A series of r2SCAN calculations with GPAW 26.7.0 was used to identify the strain along [001] under uniaxial stress at which the volume per atom of MnCo (CsCl type) comes to 11.69 Å³, within 0.01 Å³. Calculations are available only at the following settings: 0, +1.5, +3 and +4.5 %.

The first run, at 0 %, gives 11.56 Å³.

It is known that stretching a crystal usually gives it more volume. As the value so far was too low, the search moved to +3 %, where the result was 11.69 Å³. The result is within the tolerance, so no further runs were required.